**Crystals of space group R-3m that contain nitrogen screened for density**

I used PET-OMat-S in UPET to find which of 11 crystals of space group R-3m that contain nitrogen reaches a density of 6.9 g/cm³. The tolerance was 0.2 g/cm³, and each run covered one candidate.

Below is the mean atomic mass of each candidate, known before the search.

| candidate | mean atomic mass (u) |
|---|---|
| TiPtN2 | 67.7 |
| Sc4InN5 | 36.5 |
| Sc4AlN5 | 27.7 |
| TaAgN2 | 79.2 |
| ScGaN2 | 35.7 |
| TiCrN2 | 32.0 |
| Ti2SiN | 34.5 |
| Zr4TiN5 | 48.3 |
| Sc4GaN5 | 32.0 |
| TaNb3N4 | 64.5 |
| ZnSnN2 | 53.0 |

Among crystals of space group R-3m that contain nitrogen, a higher mean atomic mass mostly goes with a higher density. That is what earlier results show. It guided my choice here.

1. I started with TiCrN2, which gives 5.8 g/cm³.
2. The value is too low. Next came Sc4InN5, with a higher mean atomic mass of 36.5 u. That gives 5.1 g/cm³.
3. The rule of thumb doesn't hold for Sc4InN5. Its result moved away from the target, so mean atomic mass is not the whole story. With the result too low, Zr4TiN5 is calculated next, as its mean atomic mass of 48.3 u is higher. The value obtained is 6.9 g/cm³.

So Zr4TiN5 fits, with a result of 6.9 g/cm³. I needed three runs to get there.